Calculations with PET-MAD-S 1.6, performed in UPET, are used to determine the biaxial strain in the (001) plane at which the density of Sr2ZnN2 (I4/mmm) equals 4.569 g/cm³ to within 0.010 g/cm³. Calculations are available only at the following settings: -1, 0, +1 and +2 %.

At +1 %, the initial calculation yields 4.641 g/cm³. So far the value is too high. It is known that stretching a crystal usually lowers its density. The search therefore moves to +2 %, and the result is 4.567 g/cm³. With this result inside the tolerance, the search is complete after two runs.